Candidates from a set of 10 crystals that contain aluminium are calculated one at a time with PBEsol in the unnamed code, until one shows a maximum zone-centre phonon frequency without LO shift of 405.69 cm⁻¹ within 4.00 cm⁻¹. The following table gives the mean nearest-neighbour distance of each candidate as obtained in earlier calculations.

```
candidate           mean nearest-neighbour distance (Å)
AlCu3 (Fm-3m)                                      2.50
Ba2AlOsS6 (Fm-3m)                                  2.55
AlIr7 (I4/mmm)                                     2.69
Ta2AlCu (P4/mmm)                                   2.75
TiAlCuRh (P4mm)                                    2.57
AlCuRu2 (Heusler)                                  2.56
Al3NiCuIr (Cmcm)                                   2.46
AlCu2Mo (F-43m)                                    2.58
Mg2AlAuTe4 (I-42m)                                 2.68
Al3InSb4 (Amm2)                                    2.68
```

Among crystals that contain aluminium, a larger mean nearest-neighbour distance mostly goes with a lower maximum zone-centre phonon frequency without LO shift in earlier results. We use this trend to choose the next candidate. A first calculation for AlIr7 gives 280.78 cm⁻¹. Since the result is too low, the next candidate has a smaller mean nearest-neighbour distance. For Al3NiCuIr (2.46 Å), we obtain 405.83 cm⁻¹. This crystal therefore matches the target of 405.69 cm⁻¹, and the search stops after two runs.